## Searching yttrium-doped crystals that contain oxygen for a given change in volume per atom

Here 12 yttrium-doped crystals that contain oxygen are searched for a change in volume per atom of 1.67 %, within 0.20 %. r2SCAN runs in VASP take them one after another.

Known from earlier calculations, the distance to the site's neighbours values of the candidates are as follows.

| candidate | crystal structure | defect | mean distance to neighbours (Å) |
|---|---|---|---|
| LaTiNO2 | I2_12_12_1 | Y-doped, cell of 30 atoms | 2.37 |
| HfSiO4 | Cmmm | Y-doped, cell of 24 atoms | 2.18 |
| SrSiO3 | cubic perovskite | Y-doped, cell of 40 atoms | 2.54 |
| Zn3CdO4 | Pm | Y-doped, cell of 32 atoms | 2.14 |
| Ta2O5 | Cmmm | Y-doped, cell of 28 atoms | 2.23 |
| CdO | wurtzite | Y-doped, −1% biaxial strain in the (0001) plane, cell of 36 atoms | 2.15 |
| ZrHfGe2O8 | P422 | Y-doped, cell of 48 atoms | 2.32 |
| MgZnO2 | Cm | Y-doped, cell of 36 atoms | 2.14 |
| La2O3 | P-3m1 | Y-doped, cell of 30 atoms | 2.43 |
| La2TaNbO8 | P2 | Y-doped, cell of 24 atoms | 2.42 |
| Al2SiO5 | Pnma | Y-doped, cell of 32 atoms | 2.18 |
| HfO2 | P2_1/c | Y-doped, cell of 24 atoms | 2.27 |

Earlier results for yttrium-doped crystals that contain oxygen show that a larger distance to the site's neighbours mostly goes with a smaller change in volume per atom. This guides the choice.

To begin, Y-doped Zn3CdO4 was calculated. It gives 3.30 %.

To bring the value down, the next candidate has a larger distance to the site's neighbours: Y-doped Ta2O5 (2.23 Å). It returns 2.52 %.

A straight line through the last two results puts the target at a distance to the site's neighbours of about 2.33 Å. Closest among those left is Y-doped ZrHfGe2O8 (2.32 Å), which gives 1.50 %.

With this result, the crystal sought is identified.